### Which of the crystals that contain copper meets a minimum direct gap target

Of 15 crystals that contain copper, which reaches a minimum direct gap of 2.91 eV (tolerance 0.08 eV)? Each candidate is calculated in turn with r2SCAN in GPAW. The structures used here were first relaxed with PBE.

Candidates with their known mean atomic mass:

```
candidate	structure	mean atomic mass (u)
Al2Cu2Se3S	C2	56
AlCuO2	R-3m	31
Al2CuAgS4	I-4	44
InCu7O4	C2/m	52
LiTa2CuO6	R3	53
NaCuCl2	P3m1	39
CuCl	wurtzite	49
ScCuS2	P3m1	43
InCuTe2	I-42d	108
ScAlCu2O4	P2/m	33
ScGaCu2O4	P-3m1	38
GaCuAsCl	I2_12_12_1	61
AlGaCu2O4	P2/m	36
Ga2Cu2Se3S	C2	67
CuAgCl2	P3m1	61
```

Earlier results for crystals that contain copper show that a higher mean atomic mass mostly goes with a smaller minimum direct gap. This guides the choice of the next candidate.

First run on CuCl: 0.91 eV. Since the value is below the target, ScAlCu2O4 follows, with its lower mean atomic mass of 33 u. It gives 2.36 eV. A lower mean atomic mass should raise the result. Candidate AlCuO2 (31 u) gives 2.90 eV. This crystal meets the target within tolerance, found after three runs. End of search.